This memo covers a search through 11 crystals that contain sodium for a band gap of 1.59 eV, with a tolerance of 0.20 eV. I run LDA calculations in CP2K on one candidate at a time. The crystal structures were relaxed beforehand with PBE.

I start from the mean atomic mass, which is available for all candidates:

| candidate | structure | mean atomic mass (u) |
|---|---|---|
| Na2AgBi3S6 | C2/m | 81 |
| NaGaSi2O6 | C2/c | 24 |
| Na4H3F | P4/mmm | 14 |
| Na2S | Pnma | 26 |
| Na2Ti2Sb2O | I4/mmm | 57 |
| NaYZr2O6 | Amm2 | 39 |
| Na2MnSnTe4 | Cm | 91 |
| Rb3NaH4 | Pmmm | 35 |
| NaNO3 | R-3c | 17 |
| K2NaCl3 | I4/mmm | 35 |
| KNaGe7 | P3m1 | 63 |

Earlier results for crystals that contain sodium show that those with a higher mean atomic mass mostly have a smaller band gap. This relation guides the choice among the candidates.

The first candidate is NaNO3, with a band gap of 2.86 eV. Above the target, so next comes Rb3NaH4, whose mean atomic mass is higher at 35 u. It gives 1.69 eV. This crystal meets the criterion, so I stopped after two runs.